# Locating a desired substitution energy among silicon-doped crystals

Here the aim was a substitution energy of 1.1 eV, within 0.1 eV, among 8 silicon-doped crystals. Each candidate was calculated in turn at the PBE level in VASP.

Values of the change in volume per atom from earlier calculations are available for all candidates and are collected in the table below.

| candidate | crystal structure | defect | change in volume (%) |
|---|---|---|---|
| C | diamond | Si-doped, cell of 54 atoms | 3.03 |
| ScAlN2 | Cm | Si-doped, cell of 36 atoms | -1.87 |
| AlGaAg2Te4 | I-4 | Si-doped, cell of 32 atoms | 0.52 |
| Zn2GeSnO6 | R3 | Si-doped, cell of 40 atoms | -1.44 |
| AlB4PN4 | R3m | Si-doped, cell of 40 atoms | 1.80 |
| AlN | wurtzite | Si-doped, cell of 36 atoms | 4.94 |
| TaNb2AsP2 | Cm | Si-doped, cell of 36 atoms | 0.31 |
| ZrHf2TiO8 | I-4 | Si-doped, cell of 48 atoms | -0.72 |

Among silicon-doped crystals, a larger change in volume per atom has mostly gone with a higher substitution energy in earlier results. The search was guided by this relation.

Starting with Si-doped AlN, we obtain a substitution energy of 8.2 eV.

With the value above the target, we turned to Si-doped ZrHf2TiO8, whose change in volume per atom is smaller at -0.72 %, giving 1.1 eV.

With this result within the tolerance, the crystal meets the target of 1.1 eV, and no further candidates were examined.